Worked example: finding the pressure at which Y3CF5 (P-62m) reaches a chosen density

In this exercise we ask at which pressure the density of Y3CF5 (P-62m) reaches 5.14 g/cm³, within 0.02 g/cm³. We answer it with PBEsol calculations in GPAW. For this exercise, a calculation can be done at 0, 2, 4 and 6 GPa, but not in between or beyond these values.

The first run, at 2 GPa, gives 5.00 g/cm³. So far the result is too low. Here it helps that pressure raises the density. Following that, we move to 6 GPa, which gives 5.25 g/cm³.

A straight line through the last two runs reaches the target at about 4.2 GPa. The nearest available setting is 4 GPa, and it gives 5.13 g/cm³. That is close enough to the target of 5.14 g/cm³, and we can stop.